## Finding the strain along [100] under uniaxial stress that gives TiAu4 (I4/m) a set mean nearest-neighbour distance

The mean nearest-neighbour distance of TiAu4 (I4/m) depends on the strain along [100] under uniaxial stress. We look for the setting that gives 2.7962 Å, within 0.0005 Å. Each run uses HSE06 in the unnamed plane-wave code. Our data set gives results at -1.5, -0.75, 0, +0.75 and +1.5 % only.

We begin with 0 %. This gives 2.7982 Å. This is above the target. We do not yet know the direction, so a second run at -0.75 % follows. It yields 2.8003 Å. A straight line through the last two runs reaches the target at about +0.71 %. The nearest available setting is +0.75 %. It gives 2.7962 Å. That is close enough to 2.7962 Å, and we stop here after three runs.